Thickness of a film with (100) faces needed for a chosen mean nearest-neighbour distance in Sr3SiO (Pnma)

For Sr3SiO (Pnma), I need the thickness of a film with (100) faces that brings the mean nearest-neighbour distance to 2.633 Å, within 0.003 Å. The runs use r2SCAN in the unnamed plane-wave code. Runs are possible at 3.5, 7.1, 10.6 and 14.1 Å only.

I start at 3.5 Å. It gives 2.575 Å.

Since the first run sat at an extreme setting and gave too low a value, only one direction is left to search. The next run used 10.6 Å. It gave 2.635 Å.

That is within the tolerance, so I stop here.